# Biaxial strain in the (0001) plane and the volume per atom of GaInO3 (R3c)

Target: a volume per atom of 11.9 Å³ for GaInO3 (R3c), within 0.1 Å³. Variable: biaxial strain in the (0001) plane. Method: PBE in VASP. Runs can be made only at -1.5, 0, +1.5 and +3 %. Settings in between cannot be run.

Start at +1.5 %. Result: 11.7 Å³.

Because stretching a crystal usually gives it more volume and the current value is too low, the next setting to try is +3 %. This yields 11.9 Å³.

The target was 11.9 Å³. This result is within the tolerance, so the search ends.